## Worked example: which of the crystals of space group Amm2 has the wanted band gap

Our target is a band gap of 3.573 eV, with a tolerance of 0.070 eV. The candidates are 11 crystals of space group Amm2. We compute their band gaps one by one with HSE06 in VASP.

The table lists the volume per atom of each candidate. These values come from earlier calculations.

| candidate | volume per atom (Å³) |
|---|---|
| ZnCd3TeSe2S | 28.046 |
| Al3BP4 | 18.124 |
| Ca8Bi3PO2 | 25.581 |
| Li8SnPbO8 | 10.670 |
| Ca8Bi3SbO2 | 26.437 |
| Ba3PbO4 | 20.523 |
| Ca8Bi3AsO2 | 25.835 |
| ZnGeO3 | 14.385 |
| HfCd2Cu4SnS8 | 21.485 |
| Al3InO4 | 13.972 |
| Al3InP4 | 21.657 |

We can use a trend found in earlier results for crystals of space group Amm2. In these crystals, the band gap is mostly smaller where the volume per atom is larger. That guides our choice.

Step 1: calculate ZnCd3TeSe2S. The result is 0.913 eV.

Too low. Next comes Li8SnPbO8, with a smaller volume per atom of 10.670 Å³. It yields 3.579 eV.

The value matches the target within the tolerance. This crystal is the one sought, found after two runs.